Finding the pressure that gives K2GaAgH6 (Fm-3m) a target lattice parameter a

For K2GaAgH6 (Fm-3m), the pressure is sought at which the lattice parameter a comes to 7.611 Å (within 0.020 Å). Calculations with PBEsol in GPAW 26.7.0 were used for this. Calculations can be carried out at 0, 3, 6 and 9 GPa only.

Starting at 6 GPa, the result is 7.512 Å. The value so far is too low. Since pressure usually shortens the lattice parameters, the next run uses 3 GPa, which gives 7.618 Å. With this, the tolerance is satisfied and the search was stopped.